Among 9 point defects in crystals that contain sulfur, one with a change in volume per atom of -0.70 %, to within 0.10 %, is sought. Each candidate is calculated in turn with PBEsol in the unnamed plane-wave code.

The table lists the distance to the site's neighbours of each candidate from earlier calculations.

| candidate | crystal structure | defect | mean distance to neighbours (Å) |
|---|---|---|---|
| ZnHgS2 | P6_3mc | Ga-doped, cell of 32 atoms | 2.32 |
| CuSbS2 | Pnma | Ag-doped, cell of 32 atoms | 2.51 |
| Cu2GeTeS2 | Imm2 | N-doped, cell of 30 atoms | 1.91 |
| MnHg2S3 | I-4m2 | As-doped, cell of 24 atoms | 2.48 |
| InAg2BiS4 | Pmn2_1 | Hg-doped, cell of 32 atoms | 2.55 |
| CoS | NiAs type | Bi-doped, cell of 36 atoms | 2.63 |
| Cu2SiS3 | Cmc2_1 | Cd-doped, cell of 36 atoms | 2.50 |
| ZnS | R3m | Co-doped, cell of 30 atoms | 2.25 |
| Li2In2SeS3 | C2 | 12.5% Sn | 2.61 |

The choice among point defects in crystals that contain sulfur is guided by earlier results. Within point defects in crystals that contain sulfur, a larger distance to the site's neighbours mostly comes with a larger change in volume per atom. First, Bi-doped CoS is calculated: 6.17 %. Too high, so the search moves to a smaller distance to the site's neighbours. N-doped Cu2GeTeS2, with 1.91 Å, gives -3.10 %. Since the value is below the target, Co-doped ZnS is chosen for its larger distance to the site's neighbours of 2.25 Å. Its result is -0.71 %. The search ends with this crystal, which meets the target of -0.70 % after three runs.